The goal is a band gap of 1.974 eV for AlP (wurtzite), with a tolerance of 0.008 eV, and the setting we vary is the biaxial strain in the (0001) plane. Each run is a PBE calculation in SIESTA 5.4.2. The set of possible runs is limited to -1, 0, +1 and +2 %.

Starting at -1 %, the result is 1.995 eV. So the opening run was at the edge of the range, and it gave too high a value. There is no room to go further out, which means every remaining candidate is on one side. We take +1 % next and get 1.912 eV. We've bracketed the target between -1 % and +1 %. So we go to 0 %, between the two, and get 1.974 eV. This result is within the tolerance, which ends the search.